**Finding the share of S replaced by O that gives BeS (zinc blende) the mean nearest-neighbour distance we want**

We run the unnamed code with PBEsol on BeS (zinc blende) and change the share of S replaced by O until the mean nearest-neighbour distance lands on 1.737 Å, within 0.020 Å. Here the calculations cover 0, 25, 75 and 100 % and no other settings.

We begin with 0 %, which gives 2.095 Å.

Starting at an end of the range, we get a value that is too high. That leaves one direction to search in. 75 % comes next and gives 1.748 Å.

This one lands close enough to 1.737 Å, inside the tolerance, and the search ends.